Control of minimum direct gap in Si5GeN8 (I-4) by biaxial strain in the (001) plane

For Si5GeN8 (I-4), we seek the biaxial strain in the (001) plane that yields a minimum direct gap of 3.52 eV to within 0.01 eV, by means of PBEsol calculations in VASP. No settings other than 0, +1, +2 and +3 % were included in the calculations.

An initial run at 0 % yields 3.78 eV. With the extreme setting yielding an excessive value in the first run, the remaining candidates all lie on a single side. The subsequent calculation at +1 % returns 3.72 eV. Although the last step approached the target, it fell short, so a run further on, at +2 %, is made. This yields 3.64 eV. The last two runs, joined by a straight line, indicate a setting of about +3.5 %. The nearest available choice is +3 %, returning 3.52 eV. As this matches 3.52 eV within the tolerance, the procedure is complete after four runs.